Determination of the shear strain between [001] and [010] at which Si5GeN8 (Cc) attains a target band gap

For Si5GeN8 (Cc), the shear strain between [001] and [010] giving a band gap of 3.995 eV, with a tolerance of 0.005 eV, was searched for. The calculations were carried out at the PBEsol level using GPAW. Only the settings 0, +2.25, +4.5 and +6.75 % can be used for the runs.

A first calculation was made at 0 %, yielding 4.096 eV. A value above the target was obtained in the first run, which used a setting at one end of the range. The search is therefore continued on the one remaining side, with +2.25 %. The result is 4.084 eV. As the last step fell short in the correct direction, the next run was performed at +4.5 %. It gave 4.051 eV. Drawing a straight line through the last two points yields about +8.3 % for the target. The next run was therefore performed at +6.75 %, giving 3.995 eV. The tolerance is met, and the search is concluded with four runs in total.